## A crystal with a chosen electronic permittivity among crystals of space group Cmm2

To identify which of 9 crystals of space group Cmm2 has an electronic permittivity of 6.432 within 0.080, we calculate the candidates one at a time with PBE in VASP. The following table gives the band gap of each candidate as obtained in earlier calculations.

| candidate | band gap (eV) |
|---|---|
| Sc2Al3In3N8 | 1.553 |
| NbCu3Se2S2 | 1.459 |
| Zr2HfSiO8 | 2.552 |
| Na3LiBr2Cl2 | 4.269 |
| Zr2SiGeO8 | 2.467 |
| Hf2SiSnO8 | 2.728 |
| ZrHfTi2O8 | 2.264 |
| Zr2TiSiO8 | 2.152 |
| TaCu3Se2S2 | 1.704 |

The choice follows a trend from earlier results for crystals of space group Cmm2: those with a larger band gap mostly show a lower electronic permittivity. Starting with ZrHfTi2O8, we find an electronic permittivity of 6.203. This is too low, so we turn to a crystal with a smaller band gap: Zr2TiSiO8, with 2.152 eV, gives 5.464. Contrary to the rule of thumb, Zr2TiSiO8 lands further from the target, which shows that band gap is not all that counts. The search goes on. Being below the target, this points to a crystal with a smaller band gap, and Sc2Al3In3N8, at 1.553 eV, yields 6.388. With this result, the search finds the crystal that matches the target of 6.432.